To find which of 15 single layers has an ionisation energy of 6.32 eV within 0.10 eV, I calculated the candidates one by one with HSE06@PBE in GPAW 26.7.0. Before these calculations, I relaxed all structures with r2SCAN. For reference, the candidates and their band gap, known from earlier calculations, are:

| candidate | band gap (eV) |
|---|---|
| InTe | 2.1 |
| PbAsSe | 1.3 |
| ZrPt2Se2S4 | 1.9 |
| SbI3 | 2.8 |
| Cd2PbBr6 | 4.2 |
| GeAs | 2.1 |
| Ga3TeSeS | 2.5 |
| YTe2I2 | 1.7 |
| BiBr3 | 3.8 |
| ZrCl2 | 1.2 |
| Zr2PtSe2S4 | 2.0 |
| Pb8Se5S3 | 2.0 |
| SnAsSe | 2.4 |
| GeAsSe | 2.7 |
| InI3 | 2.7 |

Among single layers, a larger band gap has mostly gone with a higher ionisation energy in earlier results, and I chose candidates accordingly.

1. The first candidate is YTe2I2, whose ionisation energy comes out as 5.99 eV.
2. The value is below the target. Moving to a larger band gap, I calculated Zr2PtSe2S4, whose band gap is 2.0 eV, and found 6.52 eV.
3. From a linear estimate based on the last two results, the target corresponds to a band gap near 1.9 eV. The closest remaining candidate is ZrPt2Se2S4, with 1.9 eV. Its result is 6.37 eV.

That is within the tolerance of the target, and I stopped the search at this crystal.